We search 12 crystals of space group P4/mmm that contain platinum for a density of states near the Fermi level of 0.58 states/eV per atom, within 0.02 states/eV per atom. Each candidate is calculated in turn with rSCAN in VASP 6.6.1. Before these calculations, the structures were relaxed with a different method, PBEsol.

The mean atomic mass of each candidate is already known. The table lists it.

| candidate | mean atomic mass (u) |
|---|---|
| GdPtSn2 | 147.44 |
| LuPtSn2 | 151.87 |
| ZnCd2Pt | 121.32 |
| FeCuPt2 | 127.39 |
| ZnAgPt2 | 140.85 |
| Co5Ni2Pt3 | 99.73 |
| Ga2Pt | 111.51 |
| Fe5Ni2Pt3 | 98.19 |
| FeNiPdPt | 104.01 |
| Fe3Pt | 90.65 |
| FeCoNiPt | 92.14 |
| FeNi6Pt | 75.39 |

Earlier work on crystals of space group P4/mmm that contain platinum shows a trend. A higher mean atomic mass mostly comes with a lower density of states near the Fermi level. The next candidate is chosen with this in mind.

The search begins with Fe5Ni2Pt3, which gives a density of states near the Fermi level of 0.65 states/eV per atom. The result is too high. We turn to a higher mean atomic mass and choose FeNiPdPt (104.01 u). It yields 0.63 states/eV per atom. A straight line through the last two results puts the target at a mean atomic mass of about 118.56 u. Of the crystals left, ZnCd2Pt comes nearest, with 121.32 u. It gives 0.32 states/eV per atom. The last two results suggest, on a straight line, a mean atomic mass of about 106.80 u. So Ga2Pt comes next, with 111.51 u. It gives 0.44 states/eV per atom. The search ended without a match. The results so far and the search rule place the wanted crystal at a mean atomic mass between 104.01 u and 111.51 u. No untried candidate falls in that range. The closest result was that of FeNiPdPt, at 0.63 states/eV per atom.